Among 15 crystals of three elements, we search for one whose effective hole mass is 0.495 mₑ within 0.060 mₑ. The candidates are calculated one by one with PBE, using VASP 6.6.1. From earlier calculations, the minimum direct gap of each candidate is already known. The values are listed below.

```
candidate	structure	minimum direct gap (eV)
CsTlI2	P-3m1	3.026
Ga3AsP2	I-4m2	1.046
SnPN3	Amm2	1.360
LiHS	Pmc2_1	3.518
Mg4CdSe5	R3m	1.633
Ga4AsP3	Amm2	1.098
Si14GeSn	P-42m	0.331
ScAlO3	cubic perovskite	2.241
TaNbS5	Cm	0.828
Cd2HgS3	P3m1	0.354
GaAl3As4	R3m	1.051
ZrSiO4	Cmmm	1.401
TiSiO4	I4_1md	1.565
MgZn3Se4	Pmm2	1.427
BiVO4	I4_1/amd	2.645
```

Among crystals of three elements, a larger minimum direct gap mostly goes with a larger effective hole mass, according to earlier results. This guided which candidate to try next. First we calculate LiHS and obtain 0.986 mₑ. Since the value is too high, the next choice is BiVO4, with a smaller minimum direct gap of 2.645 eV. Its result is 0.885 mₑ. To bring the value down, we take ScAlO3, which has a smaller minimum direct gap (2.241 eV). This gives 0.646 mₑ. A linear estimate from the last two results gives a minimum direct gap of about 1.986 eV. The closest remaining candidate is Mg4CdSe5, at 1.633 eV. It gives 0.477 mₑ. With 0.477 mₑ, Mg4CdSe5 is within tolerance, so it is the answer. In total we needed four runs.